Tuning the volume per atom of PdPtSi2 (Pmn2_1) by biaxial strain in the (001) plane

We want the biaxial strain in the (001) plane at which PdPtSi2 (Pmn2_1) has a volume per atom of 15.67 Å³, with a tolerance of 0.02 Å³. Each run is a PBE calculation in VASP. For this question, the set of allowed settings is fixed: 0, +1, +2 and +3 %.

The first setting tried is 0 %, which gives 15.21 Å³. The next run uses +2 % and gives 15.52 Å³. This choice follows from two facts: the value so far is too low, and stretching a crystal usually gives it more volume. A straight line through the last two runs reaches the target at about +3.0 %. The nearest available setting is +3 %, and it gives 15.67 Å³. This result is within the tolerance, and the search ends after three runs.